Finding the biaxial strain in the (001) plane that gives Ta2Co (I4/mcm) a set volume per atom

At which biaxial strain in the (001) plane does the volume per atom of Ta2Co (I4/mcm) come to 15.37 Å³, within 0.04 Å³? We find out with PBE in VASP 6.6.1. Only a fixed set of settings is available: -2, -1, 0, +1 and +2 %.

Run one uses 0 % and yields 15.56 Å³.

Physics points the way here: stretching a crystal usually gives it more volume. With the value too high, we pick -2 %. The result is 15.18 Å³.

A straight line through the last two runs reaches the target at about -1.0 %. The nearest available setting is -1 %. It gives 15.37 Å³.

This meets the target of 15.37 Å³. The search ends.